For Ba4Zn2Bi2AsP (Cm), the aim is an effective electron mass of 0.56 mₑ, within 0.01 mₑ, and the quantity to be varied is the biaxial strain in the (001) plane. The calculations were carried out at the PBE level in Quantum ESPRESSO. Calculations are, however, available only at -1.5, 0, +1.5 and +3 %, so the answer must be drawn from these settings alone.

We begin at 0 %, which gives 0.45 mₑ. The value falls short of the target. Since one run alone does not reveal the direction of change, a further calculation is performed at +3 %, yielding 0.71 mₑ.

A straight line through the last two runs reaches the target at about +1.3 %. The nearest available setting is +1.5 %, which gives 0.56 mₑ. This agrees with the target of 0.56 mₑ to within the tolerance, and the search ends after three runs.